Here the task is to find, among 10 crystals that contain thorium, a crystal with a bulk modulus of 174 GPa, within 4 GPa. The bulk modulus is calculated in the unnamed plane-wave code with rVV10, candidate by candidate.

Earlier calculations give the volume per atom of each candidate, as listed below.

| candidate | structure | volume per atom (Å³) |
|---|---|---|
| ThC | rock salt | 19.61 |
| ThS3 | P2_1/m | 26.03 |
| Th2Se3S3 | Pm | 28.08 |
| ThCaBr6 | Pmma | 29.55 |
| ThN | rock salt | 17.74 |
| ThSe2S | Pm | 28.62 |
| ThSe3 | P2_1/m | 29.76 |
| Th2SeS5 | Pm | 26.85 |
| ThCa2HfBr12 | Pmm2 | 28.73 |
| ThS | rock salt | 24.04 |

The choice of candidates rests on earlier results for crystals that contain thorium: in these, a larger volume per atom usually comes with a lower bulk modulus. The calculation for the first candidate, Th2SeS5, yields 34 GPa. To raise the value, a crystal with a smaller volume per atom is needed. ThC, with 19.61 Å³, gives 133 GPa. The value falls short of the target, so the search moves to a smaller volume per atom, taking ThN (17.74 Å³). Its result is 173 GPa. With this result the search is complete after three runs, and this crystal is the one sought.